## Screening crystals of two elements for a target density

Calculations with PET-OMat-S in UPET 0.3.1 are carried out on 13 crystals of two elements, one at a time, to find one with a density of 5.8 g/cm³, within 0.3 g/cm³.

The mean atomic mass is already known for each candidate and is listed in the following table.

| candidate | structure | mean atomic mass (u) |
|---|---|---|
| LaSc | Pmma | 92 |
| LiMg | WC type | 16 |
| AlN | zinc blende | 20 |
| Ga3Rh | Cu3Au type | 78 |
| SnC | R-3m | 65 |
| BaSi | Cmcm | 83 |
| Cs2S | antifluorite | 99 |
| PdSi | P2_13 | 67 |
| Si5Ge7 | Cm | 54 |
| Ti2Te3 | P-31c | 96 |
| W2B | I4/mcm | 126 |
| NiP2 | Pnnm | 40 |
| TiRh3 | Cu3Au type | 89 |

The selection of candidates is guided by earlier results for crystals of two elements, in which a higher mean atomic mass mostly goes with a higher density.

Si5Ge7 is taken as the first candidate. The calculated density is 4.0 g/cm³. As the result is too low, a candidate with a higher mean atomic mass is taken next. For PdSi (67 u), the calculation gives 7.7 g/cm³. From the last two results, a linear estimate indicates a mean atomic mass of approximately 60 u. The next candidate is therefore SnC (65 u), with the result 6.4 g/cm³. After three runs, the workflow stops with no result in the required range. The selection rule, applied to the values computed so far, indicates a mean atomic mass between 54 u and 65 u for the wanted crystal. None of the candidates not yet computed lies in this range. The value closest to it is 6.4 g/cm³, obtained for SnC.